This search looks for the biaxial strain in the (001) plane that gives GaAlP2 (Pmn2_1) a minimum direct gap of 1.539 eV, to within 0.020 eV. Each run is a PBE calculation in CP2K 2026.2. The possible settings are -3, -1.5, 0, +1.5 and +3 %. Values between them were not calculated.

The search starts at -3 %. This gives 1.737 eV. A result that is too high at an extreme setting leaves settings on one side only. The search therefore continued with 0 %. This run gave 1.681 eV. The value moved toward the target but did not reach it. So +1.5 % is tried next. It gives 1.531 eV. This is within the tolerance, and the search ended. Interpolation between the runs gives exactly 1.539 eV at about +1.42 %.

The table below lists all runs described above, in the order in which they were made.

| strain (%) | minimum direct gap (eV) |
|---|---|
| -3 | 1.737 |
| 0 | 1.681 |
| 1.5 | 1.531 |